Aim: to find which of 15 crystals of three elements has a maximum zone-centre phonon frequency without LO shift of 369.7 cm⁻¹, within 30.0 cm⁻¹. The maximum zone-centre phonon frequency without LO shift is calculated with PET-OMAD-S in UPET, one candidate at a time. The mean nearest-neighbour distance of each candidate is known from earlier calculations and is listed below.

```
candidate          mean nearest-neighbour distance (Å)
NaLiSe (P4/nmm)                                  2.688
ScInN2 (P4/nmm)                                  2.224
Si7GeC6 (Cm)                                     1.836
ZrTiC2 (Pmmn)                                    2.198
Hf2CdAg (P4mm)                                   2.947
Ru4Si3C (R3)                                     2.185
ZnAl2Se4 (I-4)                                   2.413
AuPdSn2 (P-3m1)                                  2.744
ZrPtGe2 (Pmn2_1)                                 2.583
B3P2N (Imm2)                                     1.714
K6BrCl5 (Cmmm)                                   3.244
AlCuPt (Imm2)                                    2.605
Hf5C2N3 (R-3m)                                   2.257
TiTa4Mo5 (P4/mmm)                                2.752
In6PN5 (P31m)                                    2.188
```

Earlier work on crystals of three elements shows that a larger mean nearest-neighbour distance is mostly found together with a lower maximum zone-centre phonon frequency without LO shift, and this is used to direct the search. The first candidate is Si7GeC6, and its maximum zone-centre phonon frequency without LO shift comes out at 941.5 cm⁻¹. Too high. Moving to a larger mean nearest-neighbour distance, the search takes AuPdSn2, whose mean nearest-neighbour distance is 2.744 Å, and obtains 191.8 cm⁻¹. On a linear estimate the target corresponds to a mean nearest-neighbour distance of about 2.529 Å. Among those left, ZrPtGe2 lies closest with 2.583 Å. Its result is 238.4 cm⁻¹. A straight line through the last two results puts the target at a mean nearest-neighbour distance of about 2.129 Å. Of the remaining candidates, Ru4Si3C (2.185 Å) comes nearest, and it gives 571.6 cm⁻¹. The last two results, taken on a straight line, point to a mean nearest-neighbour distance of about 2.426 Å. The next candidate is therefore ZnAl2Se4 (2.413 Å), giving 374.4 cm⁻¹. The crystal sought has thus been found, and the search is complete.